The task is to find which of 8 gold-doped crystals that contain sulfur has a change in volume per atom of 2.0 %, to within 0.1 %. The change in volume per atom is calculated for one candidate at a time with PBEsol in GPAW. For each candidate, the distance to the site's neighbours from previous calculations is tabulated below.

| candidate | crystal structure | defect | mean distance to neighbours (Å) |
|---|---|---|---|
| SiS2 | I-42d | Au-doped, cell of 24 atoms | 2.3584 |
| Cu2HgGeS4 | I-42m | Au-doped, cell of 32 atoms | 2.4663 |
| Lu2MgS4 | spinel | Au-doped, cell of 28 atoms | 2.4698 |
| Cu2ZnSnS4 | I-4 | Au-doped, cell of 32 atoms | 2.4464 |
| Mn2SiS4 | Pnma | Au-doped, cell of 28 atoms | 2.6692 |
| Zn6TeSeS4 | P3m1 | Au-doped, cell of 36 atoms | 2.5541 |
| SnS | rock salt | Au-doped, cell of 32 atoms | 2.7818 |
| ZnGa2S4 | P-42m | Au-doped, cell of 28 atoms | 2.4387 |

Past results for gold-doped crystals that contain sulfur suggest that a larger distance to the site's neighbours mostly means a smaller change in volume per atom, and this is used to guide the search. The first candidate is Au-doped ZnGa2S4, with a change in volume per atom of 1.4 %. This is below the target, so a crystal with a smaller distance to the site's neighbours was chosen next: Au-doped SiS2, whose distance to the site's neighbours is 2.3584 Å. It gives 2.0 %. This crystal fits the target, and the search stops here.